## Determination of the thickness of a film with (110) faces at which AlN (zinc blende) attains a target electron affinity

The aim was to find the thickness of a film with (110) faces at which the electron affinity of AlN (zinc blende) reached 3.655 eV within 0.030 eV. This was determined from PBEsol+D3 calculations in SIESTA 5.4.2. Structural relaxation had been carried out beforehand with PBE, and those structures were used without change. The grid of settings comprised 4.7, 6.2, 7.8 and 9.3 Å only.

The first run, at 9.3 Å, gave 3.132 eV. The starting run was made at the end of the available range, and its value was too low. Only settings on one side were left, and 7.8 Å was tried next. It gave 3.237 eV. The target had not yet been reached, although the last step went the right way, so the next run was made at 4.7 Å, with the result 3.656 eV. With this result inside the tolerance, the search ended.